Tuning the minimum direct gap of Ge3N4 (P6_3/m) by strain along [0001] under uniaxial stress

Exercise: at which strain along [0001] under uniaxial stress does the minimum direct gap of Ge3N4 (P6_3/m) reach 1.920 eV, within 0.003 eV? Calculations with PBE in Quantum ESPRESSO answer this. The available settings are limited to -2, -1, 0, +1 and +2 %.

A first run at −1 % yields 1.913 eV. The value is below the target, but one point gives no direction. A second run at −2 % gives 1.920 eV. This is within the tolerance, and the search stops here, after two runs.